Which of 14 hafnium-doped crystals that contain oxygen reaches a change in volume per atom of 1.6 %, within 0.2 %? PBE calculations in the unnamed plane-wave code test one candidate at a time.

The table lists the distance to the site's neighbours of each candidate, as known from earlier calculations.

```
candidate   crystal structure                      defect  mean distance to neighbours (Å)
ZrTiPb2O6                Pmm2  Hf-doped, cell of 40 atoms                           2.0576
In2SiGeO7                  Cm  Hf-doped, cell of 44 atoms                           2.1087
LuYAl2O6                 Imm2  Hf-doped, cell of 40 atoms                           2.1945
VO2                  P4_2/mnm  Hf-doped, cell of 24 atoms                           2.0738
ZrO2                   P2_1/c  Hf-doped, cell of 24 atoms                           2.1646
TaNb2BiO10               Amm2  Hf-doped, cell of 28 atoms                           2.0118
V2ZnO6                     C2  Hf-doped, cell of 36 atoms                           1.9427
TaNbO5                   Immm  Hf-doped, cell of 28 atoms                           2.0538
ScAl2InO6                  R3  Hf-doped, cell of 40 atoms                           2.1263
YScTa2O8                   P2  Hf-doped, cell of 48 atoms                           2.1289
Zr3TiO8                 I-42m  Hf-doped, cell of 48 atoms                           2.0537
La4Ti3O12                 R-3  Hf-doped, cell of 38 atoms                           2.1383
TaNbAl2O8                Pnc2  Hf-doped, cell of 48 atoms                           2.0990
TiCoO3                    R-3  Hf-doped, cell of 40 atoms                           2.0927
```

The choice is guided by earlier results for hafnium-doped crystals that contain oxygen: a larger distance to the site's neighbours has mostly come with a smaller change in volume per atom.

Starting with Hf-doped LuYAl2O6, the calculated change in volume per atom is -0.2 %.

Since the result falls short of the target, the next candidate is chosen with a smaller distance to the site's neighbours. This is Hf-doped ScAl2InO6, with a distance to the site's neighbours of 2.1263 Å, and its calculation yields 0.9 %.

From the last two results, a straight line points to a distance to the site's neighbours near 2.0829 Å. Hf-doped VO2 is nearest among those left, with 2.0738 Å, and gives 3.6 %.

A straight line through the two latest results reaches the target at a distance to the site's neighbours of about 2.1127 Å. Next is Hf-doped In2SiGeO7, the closest left at 2.1087 Å, giving 1.3 %.

Linear estimate: a distance to the site's neighbours of about 2.1041 Å. Nearest remaining candidate Hf-doped TaNbAl2O8 (2.0990 Å), result 1.0 %.

Against the rule of thumb, Hf-doped TaNbAl2O8 lands further from the target. The distance to the site's neighbours alone does not decide the result, and the search continues. Since the result falls short of the target, the next candidate is chosen with a smaller distance to the site's neighbours. This is Hf-doped TiCoO3, with a distance to the site's neighbours of 2.0927 Å, and its calculation yields 1.7 %.

The result meets the target of 1.6 %, which ends the search with this crystal.